Which of 9 crystals of space group P-6m2 that contain carbon has a Young's modulus of 271.35 GPa, within 4.00 GPa? To answer this, the Young's modulus is calculated candidate by candidate at the MACE-MPA-0 level using MACE.

The volume per atom of each candidate, known from earlier calculations, is listed below.

| candidate | volume per atom (Å³) |
|---|---|
| TiAl2W3C2 | 13.39 |
| Ti4AlCdC2 | 14.48 |
| TiCrAlC | 12.45 |
| ZrMoCS | 13.98 |
| Ti4AlAsC2 | 13.52 |
| HfTaC2 | 13.68 |
| Nb2MoCN2 | 10.87 |
| ZrTa6SiC4 | 13.53 |
| HfTa6SiC4 | 13.49 |

In the case of crystals of space group P-6m2 that contain carbon, earlier work shows that a larger volume per atom is largely associated with a lower Young's modulus, and the search is steered accordingly.

We begin with HfTa6SiC4, for which the Young's modulus is 225.09 GPa. Since the result lies below the target, the next candidate should have a smaller volume per atom. The choice is TiAl2W3C2 (13.39 Å³), giving 271.94 GPa. Agreement with 271.35 GPa is achieved within the tolerance, identifying this crystal as the one sought.